The goal is a density of 7.510 g/cm³, within 0.200 g/cm³, among 12 crystals that contain selenium. We calculate candidates one by one with LDA in SIESTA. The table lists the mean atomic mass of each candidate, which is already known.

| candidate | mean atomic mass (u) |
|---|---|
| Zn2CdSe2S (P3m1) | 72.20 |
| ReWMo2Se8 (Pmm2) | 99.48 |
| NbSe2F (Amm2) | 67.46 |
| ZnHg2Te2Se (Imm2) | 133.46 |
| Co3Se4 (C2/m) | 70.38 |
| Ge2Sn2SeS7 (P3m1) | 57.17 |
| Mo4Te4SeS3 (Pm) | 89.11 |
| W2Te3Se (C2/m) | 138.24 |
| BiSbSe3 (Immm) | 113.53 |
| PtSeS (P2_1/m) | 102.04 |
| LiGaSe2 (Pna2_1) | 58.65 |
| Ca4Te3Se (Pm-3m) | 77.76 |

The choice of candidates follows earlier results for crystals that contain selenium, in which those with a higher mean atomic mass mostly show a higher density.

For NbSe2F, the first candidate, we get 4.421 g/cm³.

The result is too low. Next comes BiSbSe3, whose mean atomic mass is higher at 113.53 u, and it yields 7.167 g/cm³.

The value falls short, and ZnHg2Te2Se (mean atomic mass 133.46 u, which is higher) comes next, giving 7.338 g/cm³.

The search therefore ends with this crystal as the one we are looking for.